A screen of crystals that contain tellurium for a given transverse speed of sound

This record asks which of 11 crystals that contain tellurium has a transverse speed of sound of 1.98 km/s, to within 0.05 km/s. The transverse speed of sound is calculated for one candidate at a time with LDA in CP2K 2026.2.

The mean atomic mass of each candidate is already known and is listed below.

| candidate | structure | mean atomic mass (u) |
|---|---|---|
| MgHgTeSe | P4/mmm | 107.87 |
| ZnPb2Te2S | P-3m1 | 127.84 |
| Cu2HgSiTe4 | Aem2 | 108.27 |
| Ge2Sn2TeSe3 | P4/mmm | 93.40 |
| Zn4Te3Se | P-43m | 90.41 |
| GaAgTe2 | I-42d | 108.20 |
| Ca4TeSe3 | Pm-3m | 65.60 |
| CdHgTeS | Pmm2 | 118.16 |
| In2Te5 | I4/m | 123.95 |
| GeTe | rock salt | 100.11 |
| ZnSnTeSe | P4/mmm | 97.67 |

Earlier results for crystals that contain tellurium show that those with a higher mean atomic mass mostly have a lower transverse speed of sound, and this guided the choice of candidates.

First candidate: Cu2HgSiTe4, 1.89 km/s.

The value is below the target, so MgHgTeSe is chosen for its lower mean atomic mass of 107.87 u. Its result is 2.01 km/s.

This crystal is therefore the one sought, and the search ends here.